## Finding a crystal with a chosen elastic constant C44 among crystals of space group P-6m2

The search covers 9 crystals of space group P-6m2. Its aim is an elastic constant C44 of 39.5 GPa, within 2.0 GPa. Each step is one calculation with MACE-MPA-0 in MACE. The following table shows the volume per atom for each candidate. The values come from earlier calculations.

| candidate | volume per atom (Å³) |
|---|---|
| Cr3Fe3Bi2 | 16.395 |
| ErCo4Si | 13.639 |
| ZrHfW2N4 | 10.970 |
| Ca3HfAs2C | 25.132 |
| Y2AlCoO6 | 12.376 |
| La2GaNi8Cu | 14.835 |
| HfCo6Si2Ge4 | 12.899 |
| Ni3Au3Sn2 | 16.591 |
| RbCa4AsO3 | 24.962 |

This search draws on earlier results for crystals of space group P-6m2. In those, the elastic constant C44 was mostly lower when the volume per atom was larger. The next candidate is chosen accordingly.

1. The calculation for ZrHfW2N4 comes first. Its elastic constant C44 is 78.0 GPa.
2. The value is too high. The search moves to a larger volume per atom. For Ni3Au3Sn2, with 16.591 Å³, the result is 38.7 GPa.

This result meets the target of 39.5 GPa. The search ends with this crystal.